Among 13 crystals of space group Cmmm that contain nickel, I wanted one with a Young's modulus of 255 GPa, to within 5 GPa. The Young's modulus was calculated with MACE-MPA-0 in MACE 0.3.16 for one candidate at a time.

The volume per atom of each candidate is already known from earlier calculations, and I list it in the table below.

| candidate | volume per atom (Å³) |
|---|---|
| Fe14CoNi | 11.826 |
| Ni5Pd2Pt | 12.760 |
| TaNiO4 | 11.520 |
| CeNi4Sn | 15.556 |
| Fe2Ni9Pt | 11.530 |
| ZrHfNi4Si4 | 13.698 |
| YCo3Ni2 | 13.823 |
| Ba2YNi4O8 | 13.939 |
| Mn2FeNi9 | 11.337 |
| CeNi4Pb | 16.233 |
| Ni3Ag | 12.639 |
| CeNi4Ge | 14.261 |
| Ni3RuSi8 | 13.894 |

In earlier results for crystals of space group Cmmm that contain nickel, the Young's modulus is mostly lower when the volume per atom is larger. This trend guides the choice.

I began with Ni3RuSi8 and got 101 GPa.

Too low. I moved to TaNiO4, whose volume per atom is smaller at 11.520 Å³, and got 189 GPa.

To bring the value up I chose Mn2FeNi9, with a smaller volume per atom (11.337 Å³). It gives 258 GPa.

That matches the target of 255 GPa within the tolerance, so this crystal is the one, found after three runs.